The task is to find the strain along [0001] under uniaxial stress that gives GeSn2Pb (P3m1) a volume per atom of 32.86 Å³, to within 0.02 Å³. The volume per atom is calculated with PBEsol in VASP 6.6.1. Calculations can be run only at the settings -3, -2, -1 and 0 %.

At 0 %, the calculation yields 33.01 Å³. The value so far is too high. It is known that stretching a crystal usually gives it more volume. The next setting is therefore -1 %, on the side this points to. It gives 32.86 Å³. The result falls within the tolerance around the target. The search is complete after two runs.